### Choosing among crystals that contain chromium by maximum zone-centre phonon frequency without LO shift

Exercise: which of 9 crystals that contain chromium has a maximum zone-centre phonon frequency without LO shift of 637 cm⁻¹, within 20 cm⁻¹? The maximum zone-centre phonon frequency without LO shift is calculated with PBEsol in VASP, one candidate at a time. We already know the mean nearest-neighbour distance of every candidate from earlier calculations. The values are as follows.

```
candidate	mean nearest-neighbour distance (Å)
NbCrSi (P3m1)	2.47
CrC (WC type)	2.02
CrB (Cmcm)	1.95
CsCr2P2 (I4/mmm)	2.57
CrC2 (P6_422)	1.98
K3NaCr2O8 (P-3m1)	1.91
CrPb2 (P6_422)	3.16
CrMoO6 (P4mm)	1.71
CrN (NiAs type)	2.00
```

What do earlier results tell us? For crystals that contain chromium, the maximum zone-centre phonon frequency without LO shift is mostly lower when the mean nearest-neighbour distance is larger. We pick candidates with this in mind. For NbCrSi, the first candidate, we get 393 cm⁻¹. This is too low. So we pick a crystal with a smaller mean nearest-neighbour distance: CrC, with 2.02 Å. It gives 631 cm⁻¹. The search ends here, since this crystal is the one we looked for.